The question addressed here is which biaxial strain in the (100) plane yields a band gap of 2.670 eV for TiO2 (C2/m), within 0.010 eV. It is answered by PBEsol calculations in GPAW 26.7.0. Runs can be carried out at -0.75, 0, +0.75 and +1.5 % and at no other settings.

At 0 %, a value of 2.803 eV is obtained.

With the value too high and the direction of change not yet known, a second setting, +1.5 %, is tried. This gives 2.674 eV.

This result meets the target within the tolerance. The search was accordingly concluded, two runs having been made in all.